## Finding the strain along [1-100] under uniaxial stress that gives Zn3CdSe2S2 (P3m1) a chosen transverse strain

Using Stillinger-Weber in LAMMPS, we look for the strain along [1-100] under uniaxial stress that brings the transverse strain of Zn3CdSe2S2 (P3m1) to 0.765 %, within 0.070 %. You may choose only among -2.4, -1.2, +1.2 and +2.4 %, since no other settings can be run.

We start at +2.4 %. This gives −0.714 %.

To correct a value that is too low, we use the fact that a crystal that is stretched in one direction usually shrinks across it. This leads to +1.2 %, and the run gives −0.359 %.

Following a straight line through the last two points, the target should lie near −2.6 %. So the next run is at −2.4 %, the closest setting, and gives 0.742 %.

This meets the tolerance, and the search finishes.

The runs discussed above are gathered in the following table, listed in the order they were carried out.

```
strain (%)  transverse strain (%)
2.4                        −0.714
1.2                        −0.359
−2.4                        0.742
```